We have been working through 12 crystals that contain arsenic to find one with an effective hole mass of 0.340 mₑ, within 0.009 mₑ, by calculating the effective hole mass of each candidate in turn with LDA in CP2K 2026.2.

The table below lists the minimum direct gap of the candidates, taken from calculations carried out earlier.

| candidate | structure | minimum direct gap (eV) |
|---|---|---|
| Al4AsP3 | I-42m | 1.439 |
| Al4SbAs3 | Amm2 | 0.890 |
| Al4AsP3 | R3m | 2.176 |
| Ga4AsP3 | R3m | 1.180 |
| Al6AsP5 | C222 | 1.432 |
| B2SbAs | R3m | 1.695 |
| Al4Bi2SbAs | P-42m | 0.594 |
| MgSiAs2 | I-42d | 1.400 |
| Ga4As3P | Pc | 0.715 |
| Ga4Sb2AsP | I-4 | 0.523 |
| B3AsP2 | Cm | 1.368 |
| MgSnAsP | I2_12_12_1 | 0.987 |

For crystals that contain arsenic, previous results indicate that the effective hole mass tends to be larger where the minimum direct gap is larger, and the choice of the next candidate followed this trend.

For Al4Bi2SbAs, the first candidate, the effective hole mass turned out to be 0.109 mₑ.

That was lower than wanted, so the search continued with B2SbAs, which has a larger minimum direct gap at 1.695 eV. Its result was 0.235 mₑ.

This is too low, so we turned next to a crystal with a larger minimum direct gap, namely Al4AsP3 (R3m), whose minimum direct gap is 2.176 eV. It gave 0.338 mₑ.

With this result the sought crystal had been found, and no further candidates were examined.